Among 13 crystals of three elements, one with a Drude plasma energy of 4.823 eV to within 0.100 eV was sought. Candidates were calculated one at a time with PBEsol in VASP 6.6.1.

Each candidate's Fermi velocity has been obtained in earlier calculations. The values are summarised in the following table.

| candidate | mean Fermi velocity (×10⁵ m/s) |
|---|---|
| TaNbMo2 (Cmmm) | 6.318 |
| TiWC2 (Pmm2) | 2.657 |
| Li2AlPd (F-43m) | 8.543 |
| Co2NiRu (P-6m2) | 2.873 |
| InCu2Au (P-3m1) | 9.223 |
| VMoC (P3m1) | 4.699 |
| MgMnBi (half-Heusler) | 2.477 |
| NiCu2Ru (P4/mmm) | 2.092 |
| TiTaMo2 (P2/m) | 3.987 |
| CoNiW2 (Pmmm) | 3.953 |
| CoNi2Pt (Pmmm) | 2.575 |
| AlCo2Rh (Immm) | 2.396 |
| Al2RhRu (Heusler) | 7.902 |

The choice of candidates was guided by earlier results for crystals of three elements, in which those with a higher Fermi velocity mostly show a higher Drude plasma energy. For CoNi2Pt, the first candidate, the result is 5.858 eV. As the value is above the target, NiCu2Ru is chosen next for its lower Fermi velocity of 2.092 ×10⁵ m/s, and it gives 4.677 eV. The linear estimate based on the last two results is a Fermi velocity of about 2.152 ×10⁵ m/s. Of the candidates not yet calculated, AlCo2Rh (2.396 ×10⁵ m/s) lies nearest and yields 4.776 eV. This matches 4.823 eV within the tolerance, and the search ends with this crystal.